Target density for ZrTi2CN2 (I4/mmm): search over biaxial strain in the (110) plane

At which biaxial strain in the (110) plane does the density of ZrTi2CN2 (I4/mmm) come to 5.858 g/cm³, within 0.020 g/cm³? Calculations with SevenNet-0 in SevenNet are used to answer this. Runs can be performed at -4.5, -3, -1.5 and 0 %, and at no other setting.

Run 1 is made at 0 % and gives 5.741 g/cm³. It is known that stretching a crystal usually lowers its density. As the value was too low, the search moved to -3 %, and the result was 6.008 g/cm³.

From a straight line through the two latest runs, the target lies at about -1.3 %. The nearest setting available is -1.5 %. It gives 5.870 g/cm³. This lies within the tolerance of the target value, and the search ends here.